# Adjusting biaxial strain in the (001) plane to reach a target mean nearest-neighbour distance in TaWN2 (Imm2)

Target for this search: a mean nearest-neighbour distance of 2.1965 Å for TaWN2 (Imm2), within 0.0005 Å, set by choosing the biaxial strain in the (001) plane. The runs are done with PET-MAD-S 1.6 in UPET. We can run the calculations at 0, +0.5, +1 and +1.5 %, and at no other settings.

A first run at 0 % comes out at 2.1927 Å. The value so far is too low. Because stretching a crystal usually moves its atoms apart, the next run uses +0.5 %, which gives 2.1966 Å.

The target is reached at +0.5 %, with 2.1966 Å. In total, two runs were needed. Exactly 2.1965 Å would correspond to about +0.487 %, interpolated between the runs.